# Tuning of the band gap of Sb2AsPO10 (C2) by strain along [001] under uniaxial stress

At which strain along [001] under uniaxial stress does the band gap of Sb2AsPO10 (C2) come to 2.26 eV, within 0.01 eV? This is answered by PBE calculations carried out in GPAW. Only -1.5, -0.75, 0, +0.75 and +1.5 % are supported as settings for new runs.

The calculation at 0 % yields 2.19 eV.
The value is too low. To find which way to go, a run at +0.75 % is made, giving 2.12 eV.
Linear estimation from the last two runs gives about -0.75 %. The run is made at -0.75 %, the closest available, with the result 2.26 eV.
The target of 2.26 eV is thus met within the tolerance, and the search is concluded after three runs.